Selection among crystals that contain mercury by formation energy

Which of 13 crystals that contain mercury has a formation energy of -0.5873 eV/atom, within 0.0500 eV/atom? Candidates were calculated one after another with RPA@r2SCAN in VASP. For the geometries, we relied on an earlier relaxation with r2SCAN. For every candidate, the mean atomic mass is available beforehand, as listed below.

| candidate | structure | mean atomic mass (u) |
|---|---|---|
| AlHg2 | I4/mmm | 142.72 |
| HgSe | wurtzite | 139.78 |
| HgSe | zinc blende | 139.78 |
| HgHF | P4/nmm | 73.53 |
| CdHg3S4 | Pm-3m | 105.30 |
| HgSe | rock salt | 139.78 |
| Hg2SeS | P-4m2 | 128.05 |
| Cd3HgS4 | Pm-3m | 83.26 |
| Hg3PbS4 | P-43m | 117.15 |
| Hg2C | antifluorite | 137.73 |
| Cd3HgO4 | Pm-3m | 75.23 |
| CaHgF4 | P4/mmm | 52.78 |
| HgSe | P6_3/mmc | 139.78 |

Guided by earlier results for crystals that contain mercury, candidates were chosen on the basis that a higher mean atomic mass mostly goes with a higher formation energy among them.

The first candidate, Cd3HgO4, gives a formation energy of -1.0013 eV/atom.

Being too low, the value calls for a higher mean atomic mass. For Cd3HgS4, with 83.26 u, the result is -0.6004 eV/atom.

This crystal is therefore the one sought, and the search ended after two runs.